**Which thickness of a film with (11-20) faces gives Sr2H3I (P-3m1) the wanted minimum direct gap**

The goal is to find the thickness of a film with (11-20) faces at which the minimum direct gap of Sr2H3I (P-3m1) comes to 2.093 eV, give or take 0.040 eV. The tool for this is LDA, run in VASP. The geometries used here were relaxed in advance with PBE. Runs were possible at a fixed set of values, namely 4.2, 6.4, 8.5 and 10.6 Å.

We start at 8.5 Å. The result is 2.321 eV. So far the value is too high. To learn which way to move, we also run at 4.2 Å. That gives 2.851 eV. That step moved away from the target. The next run goes to the other side, at 10.6 Å. The result is 2.116 eV. With 2.116 eV at 10.6 Å, the target of 2.093 eV is met. Three runs were needed in all.